Which of 13 crystals that contain aluminium has a longitudinal speed of sound of 5.2 km/s, within 0.2 km/s? We calculate the longitudinal speed of sound with PET-OMAD-S in UPET, one candidate at a time.

For each candidate, the mean nearest-neighbour distance is already known from earlier calculations:

| candidate | structure | mean nearest-neighbour distance (Å) |
|---|---|---|
| Al3GaPN3 | P3m1 | 1.9632 |
| Li4Al4Si3Ge | P-43m | 2.5542 |
| BaAlGe | P-6m2 | 2.8574 |
| Al3GaIn2N6 | Cm | 1.9377 |
| AlTlSb2 | P-4m2 | 2.7282 |
| LaAl2 | cubic Laves | 3.0013 |
| AlGaBi2 | P4/mmm | 3.2194 |
| Al2BP3 | Imm2 | 2.1118 |
| Al2Ga2Se3S3 | Cm | 2.3624 |
| Al2InP3 | P3m1 | 2.3906 |
| HfAlIrRu | F-43m | 2.6937 |
| AlIn4P5 | I-4m2 | 2.4951 |
| Ti4Al3In | Cmmm | 2.7843 |

Among crystals that contain aluminium, a larger mean nearest-neighbour distance mostly goes with a lower longitudinal speed of sound, as earlier results show. The search uses this to choose its candidates. Starting with Al3GaPN3, we find a longitudinal speed of sound of 8.2 km/s. This is too high, so the next candidate has a larger mean nearest-neighbour distance: HfAlIrRu, with 2.6937 Å. It gives 5.2 km/s. This value meets the target of 5.2 km/s, so the search has found its crystal.